The biaxial strain in the (11-20) plane that gives GaAs (wurtzite) a chosen density

At which biaxial strain in the (11-20) plane does the density of GaAs (wurtzite) come to 5.576 g/cm³, within 0.020 g/cm³? Calculations with LDA in SIESTA 5.4.2 answer this. Only the settings -3, -1.5, 0, +1.5 and +3 % are available for this search.

Starting at 0 %, the calculation gives 5.347 g/cm³. So far the result is too low, and stretching a crystal usually lowers its density. The next run therefore uses -3 % and yields 5.568 g/cm³. With this result inside the tolerance, the search concludes after two runs.